# Finding the share of Ca replaced by Sr that gives Ca3SbN (Pm-3m) a target heat capacity at 300 K

The search looks for the share of Ca replaced by Sr that brings the heat capacity at 300 K of Ca3SbN (Pm-3m) to 23.0 J/(K·mol of atoms) within 0.1 J/(K·mol of atoms), using PBEsol calculations in Quantum ESPRESSO. The available settings are 0, 33.3, 66.7 and 100 %. Runs at other settings are not possible.

Starting at 100 %, the result is 23.9 J/(K·mol of atoms). The first run used an end of the available range and gave a value above the target. Only settings on one side remain, so 33.3 % is run next. It gives 23.4 J/(K·mol of atoms). The last step went the right way but not far enough, so the next run is at 0 %, further on. It gives 23.0 J/(K·mol of atoms). The result lies within the tolerance of the target, and the search stops after three runs.